Using MACE with MACE-MPA-0, I searched for the biaxial strain in the (001) plane at which the mean nearest-neighbour distance of Ta3NbC4 (Cmmm) comes to 2.247 Å, within 0.001 Å. The runs are limited to the following settings: 0, +1, +2 and +3 %.

At 0 % the result is 2.233 Å.

Stretching a crystal usually moves its atoms apart. Given that the value is too low, +1 % is the sensible next setting, and it gives 2.240 Å.

The last two runs, joined by a straight line, hit the target at roughly +2.0 %. +2 % is the nearest setting I can use, and it gives 2.243 Å.

Drawing a straight line through the last two results puts the target near +3.3 %. I ran the nearest setting, +3 %, and got 2.247 Å.

That is within the tolerance, so the search stops here.